## Screening of crystals that contain gold for a prescribed elastic constant C13

Using MACE 0.3.16 and MACE-MPA-0, the elastic constant C13 is calculated for candidates from a set of 10 crystals that contain gold, one at a time, until a value within 3.0 GPa of 90.7 GPa is found. Values of volume per atom for all candidates are available from earlier calculations and are given in the table.

```
candidate  structure  volume per atom (Å³)
InAuPd3Sn       P3m1                17.656
Mn4Zn3Au      P4/mmm                14.583
Cs5AuSb2        R-3m                46.304
NaAuCl2         P3m1                28.846
AlCu5Au2      I4/mmm                13.824
Sc2AgAuO4      P-6m2                14.286
BaAu2SnO4      P-3m1                19.566
In2AgAu2       P-3m1                22.066
AuPd3SnBi       P3m1                18.878
In5Au2Sb7        R3m                34.229
```

The choice is guided by earlier results for crystals that contain gold: in these, the elastic constant C13 is mostly lower where the volume per atom is larger. The search begins with AlCu5Au2, which gives 127.7 GPa. Since the value exceeds the target, the search moves to a larger volume per atom. In2AgAu2, at 22.066 Å³, gives 46.0 GPa. Joining the last two results by a straight line gives a volume per atom of about 17.557 Å³ for the target. The closest candidate left is InAuPd3Sn, at 17.656 Å³, which yields 75.7 GPa. Assuming a linear relation between the last two points gives 15.429 Å³. The remaining candidate closest to this in volume per atom is Mn4Zn3Au (14.583 Å³). Its value is 100.2 GPa. Outcome: no match. Expected range of volume per atom, derived from the results so far and the search rule: 14.583 Å³ to 17.656 Å³. Untried candidates within this range: none. Closest computed value: 100.2 GPa, for Mn4Zn3Au. Runs performed: four runs.